Question: which of these 11 crystals of space group R32 that contain carbon reaches a volume per atom of 15.501 Å³, within 0.200 Å³? We answer it with PET-OMat-S in UPET, one candidate per run.

For every candidate, the mean atomic mass is known in advance. Here it is.

```json
[
  {"candidate": "LiPC2O6", "mean atomic mass (u)": 15.8},
  {"candidate": "TaNb5C6", "mean atomic mass (u)": 59.8},
  {"candidate": "LiFeC2O6", "mean atomic mass (u)": 18.3},
  {"candidate": "W3P2C", "mean atomic mass (u)": 104.2},
  {"candidate": "Ta3Nb3P2C4", "mean atomic mass (u)": 77.6},
  {"candidate": "Sr2SiCO6", "mean atomic mass (u)": 31.1},
  {"candidate": "Ta3P2C", "mean atomic mass (u)": 102.8},
  {"candidate": "LiVC2O6", "mean atomic mass (u)": 17.8},
  {"candidate": "Mo3PC2", "mean atomic mass (u)": 57.1},
  {"candidate": "Nb3P2C", "mean atomic mass (u)": 58.8},
  {"candidate": "Ta3Nb3P5C", "mean atomic mass (u)": 82.4}
]
```

We use a trend from earlier results. In crystals of space group R32 that contain carbon, a higher mean atomic mass usually comes with a larger volume per atom.

We start with Nb3P2C. Its volume per atom comes out as 14.812 Å³.

This is too low. So we pick a crystal with a higher mean atomic mass: TaNb5C6, with 59.8 u. It gives 13.389 Å³.

For TaNb5C6, the value went the wrong way. The rule of thumb does not hold here. The mean atomic mass is not the only factor. The search goes on. We are below the target. So we look for a higher mean atomic mass. Ta3Nb3P5C, at 82.4 u, gives 18.563 Å³.

We draw a straight line through the last two results. It points to a mean atomic mass of about 69.0 u. The closest remaining crystal is Ta3Nb3P2C4 (77.6 u). Its result is 15.447 Å³.

This value is close enough to 15.501 Å³. We have found our crystal.